Finding the pressure at which Al2Au2C3 (R3m) has the desired lattice parameter c

The question is at which pressure the lattice parameter c of Al2Au2C3 (R3m) reaches 27.451 Å, within 0.009 Å. I answered it with LDA calculations in SIESTA. Calculations can only be done at 0, 1.5, 3 and 4.5 GPa.

The first run is at 0 GPa and gives 27.575 Å. So far the value is too high. The next setting follows from the fact that pressure usually shortens the lattice parameters, which points to 3 GPa. Its result is 27.452 Å. That result is within the tolerance of the target, which ends the search.